The search asks which of 14 crystals that contain germanium has a band gap of 1.71 eV, within 0.20 eV. The band gap is calculated with rSCAN in VASP, one candidate at a time. The calculations start from crystal structures that had previously been relaxed with PBEsol. Before any calculation of the target property, the mean atomic mass of every candidate was already available, as listed below.

\begin{tabular}{lrr}
\hline
candidate & structure & mean atomic mass (u) \\
\hline
ZrGeO4 & I4\_1/a & 37.98 \\
Zr2SiGeO8 & Pmmm & 34.26 \\
FeGe & P2\_13 & 64.24 \\
SiGe3O8 & P3m1 & 31.16 \\
Sc2ZnGeO6 & P-6m2 & 32.39 \\
Ge4SnTe3Se2 & Cm & 95.00 \\
Si2GeC & Pmn2\_1 & 35.20 \\
Nb2GeO6 & P-3m1 & 39.38 \\
Ge2Sn & antifluorite & 87.99 \\
SiGe6Sn3 & R3m & 82.00 \\
Mg2SiGeO6 & Cc & 24.53 \\
Si7GeC8 & R3m & 22.83 \\
Co2Ni2Si3Ge & Pm & 49.02 \\
Pt4Si3Ge & Pmc2\_1 & 117.15 \\
\hline
\end{tabular}

For crystals that contain germanium, earlier results show that the mean atomic mass and the band gap mostly move in opposite directions, with a higher mean atomic mass usually meaning a smaller band gap. This pattern guided which candidates were tried.

For Co2Ni2Si3Ge, the first crystal tried, the result is 0.00 eV. That result is too low, so the next candidate is a crystal with a lower mean atomic mass: Mg2SiGeO6, whose mean atomic mass is 24.53 u. It gives 4.22 eV. According to a linear estimate based on the last two results, a mean atomic mass of about 39.10 u should meet the target. Of the remaining candidates, Nb2GeO6 lies closest at 39.38 u, and the calculation returns 1.58 eV. This crystal is therefore the one the search was looking for, found after three runs.